We look for a crystal with a maximum zone-centre phonon frequency without LO shift of 285.15 cm⁻¹, within 30.00 cm⁻¹, among 11 crystals of space group I-42d. Candidates are calculated one at a time with PBEsol, using Quantum ESPRESSO. Previous calculations provide the mean nearest-neighbour distance for all candidates, summarised here.

| candidate | mean nearest-neighbour distance (Å) |
|---|---|
| SiS2 | 2.1408 |
| B2CS | 1.7195 |
| Mg2TeSe | 2.6321 |
| AgBO2 | 1.7175 |
| B2PN | 1.7052 |
| LiGaTe2 | 2.6486 |
| LiAlS2 | 2.2997 |
| SiO2 | 1.6165 |
| CuBS2 | 2.0128 |
| LiGaSe2 | 2.4404 |
| ScInN2 | 2.1063 |

For crystals of space group I-42d, earlier results indicate that the maximum zone-centre phonon frequency without LO shift is mostly lower where the mean nearest-neighbour distance is larger. The choice of candidates follows this trend.

The first candidate is SiS2, and its maximum zone-centre phonon frequency without LO shift comes out at 541.46 cm⁻¹. That is too high. A candidate with a larger mean nearest-neighbour distance is needed, so LiGaSe2 (2.4404 Å) comes next and gives 342.46 cm⁻¹. A straight line through the last two results puts the target at a mean nearest-neighbour distance of about 2.5267 Å. Of the candidates left, Mg2TeSe comes nearest, at 2.6321 Å, and it gives 300.64 cm⁻¹. This is the crystal the search was looking for.